**Selecting among crystals that contain germanium by density**

The goal is a density of 6.2 g/cm³, within 0.2 g/cm³, and the candidates are 11 crystals that contain germanium. Calculations with PBE in VASP are done for one candidate at a time.

The table below lists the mean atomic mass of each candidate, which is already known.

```
candidate	structure	mean atomic mass (u)
Ge3C5	P-43m	35
Hg2GeSe4	I-4	113
ZrHfGe2	Immm	104
FeNiSiGe	P2_1	54
ZrHfGe2O8	Pm	45
Si2GeC	Pmm2	35
WSiGe	Cm	95
Ni2PtSi4Ge	P2/m	62
Ge2Sn	P6/mmm	88
KNaGeF6	F-43m	28
Zr2TiGeO8	Pmmm	36
```

Among crystals that contain germanium, a higher mean atomic mass has mostly gone together with a higher density in earlier results, and the search uses this to choose the next candidate.

The first candidate is Ge3C5, and its density comes out at 5.5 g/cm³.

This is too low, so the next candidate has a higher mean atomic mass: ZrHfGe2O8, whose mean atomic mass is 45 u. It gives 6.3 g/cm³.

This is the crystal the search was looking for.